Question: at which biaxial strain in the (0001) plane does the minimum direct gap of Pb5Te2Se2S (R3m) reach 0.897 eV, within 0.005 eV? We answer this with HSE06 calculations in VASP. Before these calculations, all structures had been relaxed with PBEsol. The list of possible settings is fixed: -1.2, 0, +1.2 and +2.4 %. Runs at other settings are not possible.

The search begins at 0 %, with a result of 0.840 eV. The result lies below the target. A second run at +2.4 % should show the direction. It gives 0.896 eV. This matches 0.897 eV within the tolerance. No further runs are needed.